Screening crystals that contain hafnium by Young's modulus

Question: which of 12 crystals that contain hafnium has a Young's modulus of 101 GPa, within 10 GPa? We calculate the Young's modulus with PET-OMAD-S in UPET 0.3.1, one candidate at a time. The table lists the volume per atom of every candidate, taken from earlier calculations.

```
candidate     structure  volume per atom (Å³)
HfTaWC3            Imm2                 11.05
ZrHfTi2Si4         Pmmm                 15.72
HfWC               P3m1                 13.75
ZrHfTi2N4          Cmmm                 10.55
HfVB4              Immm                  8.78
Y2HfB6             R-3m                 11.06
ZrHf3CN3             Pm                 11.69
ZrHfTiN3           Imm2                 10.88
Hf3Bi2S3          P-62m                 23.33
HfMo2       cubic Laves                 17.55
HfTi2N3          I4/mmm                 10.11
Hf2AsC             R-3m                 15.49
```

Earlier results for crystals that contain hafnium show that those with a larger volume per atom mostly have a lower Young's modulus. That guides the choice here. First candidate: Y2HfB6. Its Young's modulus comes out at 389 GPa. Too high. So next a crystal with a larger volume per atom: HfMo2, whose volume per atom is 17.55 Å³. It gives 130 GPa. Above target. Next is Hf3Bi2S3, with a larger volume per atom of 23.33 Å³. Result: 105 GPa. This is the crystal that was sought, with a value matching 101 GPa.